### Search among crystals that contain molybdenum for a prescribed formation energy

Calculations with vdW-DF-cx in SIESTA 5.4.2 were performed for one candidate at a time, to identify which of 12 crystals that contain molybdenum has a formation energy of -1.00 eV/atom within 0.10 eV/atom.

For all candidates, the mean atomic mass is already known and is given in the following table.

```
candidate          mean atomic mass (u)
TaIrWMo (F-43m)                     163
TaMo3TeS7 (Cm)                       68
TiMo3CN3 (P3m1)                      49
W3MoSe8 (Pm)                        107
ZrMoCN (P3m1)                        53
Ta2MoO8 (Cmmm)                       53
WMoO6 (P4mm)                         47
TaRhWMo (F-43m)                     141
TlMo6Te8 (R-3)                      120
PtMoTe2Se2 (Pm)                     117
KLaMgMoO6 (F-43m)                    39
ReMoS4 (Cm)                          68
```

Within crystals that contain molybdenum, earlier results link a higher mean atomic mass to a higher formation energy in most cases. The candidates were chosen on this basis.

The search starts with TlMo6Te8, which gives -0.17 eV/atom. Since the value exceeds the target, TaMo3TeS7 was taken next because of its lower mean atomic mass of 68 u. The result is -1.06 eV/atom. With this result within the tolerance, the search is complete. It required two runs.